For NaBiS2 (R-3m), I need the biaxial strain in the (0001) plane that brings the band gap to 1.53 eV, within 0.01 eV. The runs use revPBE in FLEUR. The geometries come from an earlier PBEsol relaxation. I can only run the calculation at 0, +0.75, +1.5 and +2.25 %.

First run, at +2.25 %: 1.39 eV. I started at one end of the available settings and the value was too low. Every remaining setting lies on one side. With +1.5 % the value is 1.45 eV. A linear estimate gives about +0.50 %. I take +0.75 %, the nearest setting, and get 1.51 eV. The last step went the right way, only not far enough. At 0 % the result is 1.57 eV. Neither 0 % nor +0.75 % is within the tolerance, although the target falls between their results. Closest: +0.75 %, giving 1.51 eV. Linear interpolation puts 1.53 eV at about +0.50 %.